The question here is at which biaxial strain in the (0001) plane the volume per atom of Ba3Sc2HfO9 (P-3m1) reaches 14.332 Å³, within 0.020 Å³. I answered it with vdW-DF-cx calculations in SIESTA. I should say that runs are possible at -1, -0.5, 0, +0.5 and +1 % and at nothing in between.

The first run was at 0 %, with a result of 14.463 Å³. Up to now the value is too high. It is known that stretching a crystal usually gives it more volume. Following that, the search moves on to -1 %, where the result is 14.296 Å³. Between -1 % and 0 % the result passes the target, so -0.5 % was next. It came out at 14.379 Å³. The two neighbouring settings -1 % and -0.5 % give results on either side of 14.332 Å³, and neither is within the tolerance. The better of them is -1 %, with 14.296 Å³. A straight line between the two results meets the target at about -0.78 %, which falls between the available settings.